The task is to locate the pressure for which the shortest interatomic distance of Fe2B (I4/mcm) equals 2.053 Å, with a tolerance of 0.002 Å. All runs use PBEsol in the unnamed code. Runs can be carried out at -2, -1, 0, 0.3, 0.7, 1.5, 3, 5, 7.5 and 10 GPa, and at no other settings.

The search begins at 0 GPa, where the result is 2.078 Å. It is known that pressure usually brings the atoms closer together. With the current value too high, the search therefore continues at 5 GPa, where the result is 2.061 Å.

A straight line through the last two runs reaches the target at about 7.35 GPa. The nearest available setting is 7.5 GPa, which gives 2.053 Å. This lies within the tolerance, and the search ends.

In order of execution, the runs are summarized in the table below.

| pressure (GPa) | shortest distance (Å) |
|---|---|
| 0 | 2.078 |
| 5 | 2.061 |
| 7.5 | 2.053 |